Finding a crystal with a target longitudinal speed of sound among crystals of two elements

This section describes a search among 11 crystals of two elements for a longitudinal speed of sound of 2.41 km/s, within a tolerance of 0.10 km/s. Each candidate was calculated in turn with PBEsol as implemented in VASP. For each candidate, the mean nearest-neighbour distance is already known from earlier calculations, as listed below.

| candidate | mean nearest-neighbour distance (Å) |
|---|---|
| PdIr3 (Cu3Au type) | 2.7163 |
| AlPb3 (Cu3Au type) | 3.3913 |
| SiS2 (I-42d) | 2.1404 |
| CuBr (wurtzite) | 2.4141 |
| Hf3Ge (Pm-3n) | 2.7609 |
| NiGe (CsCl type) | 2.5375 |
| ScAl3 (Cu3Au type) | 2.8799 |
| TlI (rock salt) | 3.4424 |
| Al3Cu (I4/mmm) | 2.7554 |
| CuSn2 (fluorite) | 2.7685 |
| K3As (P6_3/mmc) | 3.3421 |

For crystals of two elements, earlier results indicate that the longitudinal speed of sound is mostly lower where the mean nearest-neighbour distance is larger. The choice of candidates follows this trend.

The search begins with TlI. Its longitudinal speed of sound is 2.03 km/s. The result falls short of the target, which points to a crystal with a smaller mean nearest-neighbour distance. For AlPb3, with 3.3913 Å, the value is 2.47 km/s. This crystal is the one we were looking for, and the search ends here.